### Searching over biaxial strain in the (001) plane for a target minimum direct gap in YGaN2 (P-4m2)

Using PBE0@PBE in GPAW, I searched for the biaxial strain in the (001) plane that brings the minimum direct gap of YGaN2 (P-4m2) to 3.686 eV, within 0.005 eV. All structures come from an earlier relaxation with PBEsol, and I used them as they were. The settings are limited to -3, -2, -1 and 0 %, so any run has to use one of them.

I began with a run at 0 % and got 3.644 eV. Starting from the extreme setting gave a result below the target, so there was only one direction left to go. I moved to -1 %, and the result was 3.689 eV. Since this lies within the tolerance, no further runs were needed. The search took two runs in total. By interpolating between the runs, I place the exact target of 3.686 eV at about -0.93 %.